### The volume per atom across crystals that contain tin and how to locate a target value

Using SevenNet with SevenNet-l3i5, we calculate the volume per atom of one candidate at a time until one of the 8 crystals that contain tin comes within 0.400 Å³ of 21.510 Å³.

The table below lists the mean atomic mass of each candidate, which is already known.

| candidate | structure | mean atomic mass (u) |
|---|---|---|
| Ba2ZrSnO6 | Fm-3m | 58.1 |
| TiSn3O8 | C222 | 44.3 |
| Hf2SiSnO8 | P-1 | 52.6 |
| Si2GeSnO8 | Imm2 | 31.3 |
| SnC | P6_3mc | 65.4 |
| Sn4Se7S | C2 | 88.3 |
| Ni3Sn | Pmmn | 73.7 |
| Zr5CuSn3 | P6_3/mcm | 97.3 |

For crystals that contain tin, earlier results give a useful rule: the mean atomic mass and the volume per atom mostly rise together, so a higher mean atomic mass points to a larger volume per atom. We let this guide the search.

1. The first candidate is TiSn3O8, and its volume per atom comes out as 13.619 Å³.
2. Too low. We therefore choose SnC, with a higher mean atomic mass of 65.4 u, and obtain 16.366 Å³.
3. That is too low, so we turn to a crystal with a higher mean atomic mass: Ni3Sn, with 73.7 u. It gives 12.924 Å³.
4. This is a reminder that mean atomic mass is only a guide. The result for Ni3Sn went the wrong way, and the search goes on. We fell short, so next comes Zr5CuSn3, whose mean atomic mass of 97.3 u is higher. Its result is 21.383 Å³.

This crystal is the one we were looking for, since its result lies within the tolerance of the target.